Crystals that contain nitrogen: selection by product of resistivity and mean free path

Question: which of 13 crystals that contain nitrogen has a product of resistivity and mean free path of 11.5 ×10⁻¹⁶ Ω m², within 0.6 ×10⁻¹⁶ Ω m²? The product of resistivity and mean free path is calculated with PBE in Quantum ESPRESSO 7.5, one candidate at a time.

The Fermi velocity of each candidate, known from earlier calculations, is listed below.

| candidate | structure | mean Fermi velocity (×10⁵ m/s) |
|---|---|---|
| TaNbCN | R3m | 7.7 |
| Hf2CN | P4/mmm | 9.0 |
| TaNbN | P3m1 | 6.2 |
| TaVN | P3m1 | 4.6 |
| NbWCN | P3m1 | 3.8 |
| Zr2CN | R-3m | 8.0 |
| TaMoN | P3m1 | 5.4 |
| HfWCN | P3m1 | 3.5 |
| NbCrCN | P3m1 | 2.6 |
| ZrN | rock salt | 10.1 |
| Zr2CN | P4/mmm | 7.9 |
| Ba2N | R-3m | 2.8 |
| NbVN2 | P3m1 | 2.6 |

In earlier results for crystals that contain nitrogen, Fermi velocity and product of resistivity and mean free path mostly move in opposite directions, with a higher Fermi velocity corresponding to a smaller product of resistivity and mean free path. Candidates are chosen accordingly.

NbCrCN is taken first. Result: 12.9 ×10⁻¹⁶ Ω m². Above target, so the next choice is Ba2N, with a higher Fermi velocity of 2.8 ×10⁵ m/s. It yields 34.4 ×10⁻¹⁶ Ω m². Contrary to the rule, Ba2N lies further from the target than the previous candidate, so the Fermi velocity does not determine the result alone. Since the result exceeds the target, the search turns to Hf2CN, whose Fermi velocity is higher, at 9.0 ×10⁵ m/s. Its result is 11.4 ×10⁻¹⁶ Ω m². This crystal satisfies the tolerance for the target value 11.5 ×10⁻¹⁶ Ω m², which ends the search after three runs.